The question addressed here is which pressure brings the density of BaMnO3 (P6_3/mmc) to 6.09 g/cm³, to within 0.01 g/cm³, and it is answered by a series of PBEsol calculations with VASP. Only the settings 0, 1.5, 3 and 4.5 GPa are admissible in the runs, which means that the search proceeds over these values alone.

The search opens with a run at 0 GPa, which gives 5.90 g/cm³.

As the current result is too low and pressure raises the density, the search continues on the side this indicates, with 3 GPa. That run gives 6.09 g/cm³.

The result therefore agrees with the target of 6.09 g/cm³ within the tolerance, and no further runs are needed.